At which share of F replaced by Cl would the volume per atom of Cs2PtF6 (Fm-3m) come to 20.189 Å³, within 0.500 Å³? We answered this with r2SCAN+SOC runs in the unnamed code. The available runs covered 0, 16.7, 50, 83.3 and 100 % and no other settings.

At 83.3 %, the first result was 29.634 Å³. As the value was too high and the direction unclear, we made a second run at 16.7 %. The result was 22.091 Å³. The direction was right but the step too small, so we tried 0 %. This gave 20.504 Å³. This met the target of 20.189 Å³ within the tolerance after three runs in total.